This search finds the share of Sb replaced by As that gives ZrTiAl2Sb2 (F222) a lattice parameter c of 9.430 Å, within 0.003 Å. Each run is an r2SCAN calculation in VASP 6.6.1. The accessible settings are limited to 0, 8.33, 12.5 and 25 %.

Starting at 25 %, the value is 9.365 Å. Starting from an end of the range gave a value that was too low. All remaining settings lie on one side, and 8.33 % is next. The result is 9.412 Å. Drawing a straight line through the last two points puts the target near 1.9 %. At 0 %, the nearest available setting, the value is 9.432 Å. That result meets the target of 9.430 Å within the tolerance. The search stops after three runs.